This search looks for the pressure that brings the mean nearest-neighbour distance of CoNi2Ru2Si10 (R3m) to 2.292 Å, to within 0.002 Å, using PBEsol in VASP. Runs are available at 0, 4, 8 and 12 GPa and at no other settings.

The first run, at 0 GPa, gives 2.327 Å. It is known that pressure usually brings the atoms closer together. Since the value found so far is too high, the search shifts accordingly to 8 GPa, where the result is 2.293 Å. That falls inside the tolerance, which brings the search to a close.